This search concerned the biaxial strain in the (100) plane needed for Mg3Al2N4 (C2/c) to reach a density of 2.971 g/cm³, within 0.004 g/cm³. The density was calculated with PBE, using VASP. Runs were possible at 0, +1, +2 and +3 % and at no intermediate or further settings.

A first run was made at 0 % and gave 3.053 g/cm³. Because stretching a crystal usually lowers its density, and the value obtained so far was too high, the appropriate next setting was +1 %. It gave 3.028 g/cm³. A linear estimate from the last two runs put the target at about +3.3 %, so the next run was made at the nearest available setting, +3 %. It gave 2.973 g/cm³. The result lay within the tolerance of the target, so the search for 2.971 g/cm³ was complete after three runs.